# Target density of Ba4Bi3 (I-43d): scan in biaxial strain in the (111) plane

This section finds the biaxial strain in the (111) plane giving Ba4Bi3 (I-43d) a density of 6.34 g/cm³, within 0.01 g/cm³, using r2SCAN calculations in VASP 6.6.1. No runs are provided outside the set -1.5, -0.75, 0, +0.75 and +1.5 %.

The search starts at 0 %, which gives 6.43 g/cm³. +1.5 % is chosen next. The value so far is too high, and stretching a crystal usually lowers its density. The run with +1.5 % gives 6.34 g/cm³. The result matches 6.34 g/cm³ within the tolerance. The search ends after two runs.